**Adjusting biaxial strain in the (100) plane to reach a target volume per atom for Zr4Hf2C3N3 (C2/m)**

The aim here is to find the biaxial strain in the (100) plane for which Zr4Hf2C3N3 (C2/m) has a volume per atom of 13.0 Å³, to within 0.1 Å³. Calculations were carried out with VASP 6.6.1 at the PBE level. Runs are available at -2.4, -1.2, 0, +1.2 and +2.4 % and at no other settings.

Starting at -1.2 %, we obtain 12.2 Å³.

The current value is too low. As stretching a crystal usually gives it more volume, the appropriate next setting is +1.2 %, and this yields 12.7 Å³.

From the last two runs, a linear estimate puts the target at approximately +2.6 %. At +2.4 %, the closest available setting, the value is 12.9 Å³.

With the target of 13.0 Å³ now matched within the tolerance, the search ends after three runs.